Calculations with LDA in FLEUR were used to find the strain along [0001] under uniaxial stress that brought the Drude plasma energy of Be (hcp) to 5.986 eV, within 0.040 eV. The crystal structures had been relaxed with PBEsol before these calculations. The runs were limited to -2.4, -1.2, 0, +1.2 and +2.4 %. No other settings were possible.

The first run, at 0 %, gave 5.597 eV. Since the value was too low and one run gave no direction, the next run was placed at -1.2 %. Result: 5.809 eV. A straight line through the last two runs reached the target at about -2.2 %. The nearest available setting was -2.4 %, which gave 5.995 eV. This result was close enough to the target of 5.986 eV, within the tolerance, and the search was finished.

The full list of runs, in order of execution, is given below.

```
strain (%)  Drude plasma energy (eV)
0                              5.597
-1.2                           5.809
-2.4                           5.995
```